Searching films with (010) faces for a target ionisation energy

Which of 11 films with (010) faces has an ionisation energy of 7.3 eV, within 0.1 eV? The ionisation energy is calculated with PBEsol in GPAW, one candidate at a time.

Earlier calculations supply the band gap for all candidates, which are listed here.

```json
[
  {"candidate": "AlHO2(010)", "crystal structure": "Pnma", "film": "5.7 Å", "band gap (eV)": 4.428},
  {"candidate": "Al6SbAsP4(010)", "crystal structure": "Cm", "film": "11.9 Å", "band gap (eV)": 0.558},
  {"candidate": "Cs2CuAuO2(010)", "crystal structure": "C2/m", "film": "5.8 Å", "band gap (eV)": 0.930},
  {"candidate": "Si3Sn(010)", "crystal structure": "Fmm2", "film": "14.4 Å, H-capped", "band gap (eV)": 0.418},
  {"candidate": "Ge3TeSeS(010)", "crystal structure": "Cm", "film": "7.9 Å", "band gap (eV)": 0.722},
  {"candidate": "Ge3Sn2Te3S2(010)", "crystal structure": "Cm", "film": "8.3 Å", "band gap (eV)": 0.707},
  {"candidate": "AlInAsP(010)", "crystal structure": "Cc", "film": "4.1 Å", "band gap (eV)": 1.823},
  {"candidate": "Si4GeSn(010)", "crystal structure": "Imm2", "film": "4.0 Å, H-capped", "band gap (eV)": 1.488},
  {"candidate": "RuAs2(010)", "crystal structure": "Pnnm", "film": "15.4 Å", "band gap (eV)": 0.149},
  {"candidate": "BiSbTe4(010)", "crystal structure": "C2/m", "film": "4.6 Å", "band gap (eV)": 0.372},
  {"candidate": "Al5As3P2(010)", "crystal structure": "Cm", "film": "7.9 Å", "band gap (eV)": 1.139}
]
```

Among films with (010) faces, a larger band gap mostly goes with a higher ionisation energy, according to earlier results. The choice of candidate follows this. The first candidate is Al5As3P2(010), and its ionisation energy comes out as 5.5 eV. The result is too low. Next is AlInAsP(010), whose band gap is larger at 1.823 eV, and it gives 5.6 eV. That is too low, so a crystal with a larger band gap comes next: AlHO2(010), with 4.428 eV. It gives 7.3 eV. This crystal is the one that was looked for, so the search ends here.